Which of 15 crystals that contain sodium has a minimum direct gap of 8.52 eV, within 0.20 eV? The minimum direct gap is calculated for one candidate at a time with PBE+D3(BJ) in CP2K. A relaxation with PBEsol preceded these calculations and fixed the structures. The table below gives the known mean atomic mass of every candidate.

```
candidate   structure  mean atomic mass (u)
Na3SbO3         I-43m                  34.1
NaBr2Cl        P4/mmm                  54.6
NaP2HO6           R32                  18.2
BaNaBi          P-62m                 123.1
NaF         rock salt                  21.0
NaCu7O4          C2/m                  44.3
Na5BrCl4         R-3m                  33.7
Na2Si2O5       I4_1/a                  20.2
NaInO2           R-3m                  42.5
NaLiCl2          R-3m                  25.2
Ba3Na3BiP2        P-6                  83.5
K3NaTe2O6         P-3                  41.0
NaS             P-62m                  27.5
Na3AuH4O4          Cm                  27.8
NaLiB2F8         Amm2                  17.0
```

Within crystals that contain sodium, earlier results link a higher mean atomic mass to a smaller minimum direct gap in most cases. This points the search to the next candidate.

The first candidate is NaP2HO6, with a minimum direct gap of 1.86 eV. This is too low, so a crystal with a lower mean atomic mass is next: NaLiB2F8, with 17.0 u. It gives 8.46 eV. This result lies within the tolerance, which identifies the crystal being searched for.